**Electron affinity across films with (100) faces**

Target: an electron affinity of 1.66 eV, within 0.20 eV. The candidates are 12 films with (100) faces. We run PBE calculations in SIESTA, one crystal after another. We did not relax the structures again here. They had already been relaxed with PBEsol.

We already have band gaps for all candidates from earlier calculations. They are listed below.

```json
[
  {"candidate": "ZnGeN2(100)", "crystal structure": "Pna2_1", "film": "10.9 Å", "band gap (eV)": 1.234},
  {"candidate": "Sr2ZrTiO6(100)", "crystal structure": "I4/m", "film": "5.6 Å", "band gap (eV)": 3.617},
  {"candidate": "Sc3Al2N5(100)", "crystal structure": "C2/m", "film": "8.8 Å", "band gap (eV)": 0.945},
  {"candidate": "LaScO3(100)", "crystal structure": "Pnma", "film": "11.5 Å", "band gap (eV)": 3.722},
  {"candidate": "ZrGeO4(100)", "crystal structure": "Cmmm", "film": "6.5 Å", "band gap (eV)": 1.664},
  {"candidate": "Sc2InN3(100)", "crystal structure": "C2/m", "film": "13.6 Å", "band gap (eV)": 0.805},
  {"candidate": "WO3(100)", "crystal structure": "P4/ncc", "film": "10.5 Å", "band gap (eV)": 1.403},
  {"candidate": "SiGeO4(100)", "crystal structure": "Pmn2_1", "film": "7.0 Å", "band gap (eV)": 0.914},
  {"candidate": "BaHfTe3(100)", "crystal structure": "Pnma", "film": "16.1 Å", "band gap (eV)": 0.717},
  {"candidate": "K2PtH4(100)", "crystal structure": "I4/mmm", "film": "11.3 Å", "band gap (eV)": 2.588},
  {"candidate": "GeSnO4(100)", "crystal structure": "Pmn2_1", "film": "6.1 Å", "band gap (eV)": 1.291},
  {"candidate": "K5Br2Cl3(100)", "crystal structure": "Immm", "film": "4.5 Å", "band gap (eV)": 4.920}
]
```

We pick candidates using earlier results for films with (100) faces. In that group, a larger band gap mostly means a smaller electron affinity.

First up is Sc2InN3(100), with an electron affinity of 3.12 eV.

Since the value is too high, we look for a larger band gap. ZrGeO4(100) has 1.664 eV. It gives 6.06 eV.

The rule of thumb fails for ZrGeO4(100). Its result moved away from the target, so the band gap is not the whole story. Since the value is too high, we look for a larger band gap. K5Br2Cl3(100) has 4.920 eV. It gives 0.78 eV.

The result is below the target. The next candidate should have a smaller band gap. We take LaScO3(100), whose band gap is 3.722 eV, and get 1.72 eV.

This crystal matches the target within the tolerance. The search is done.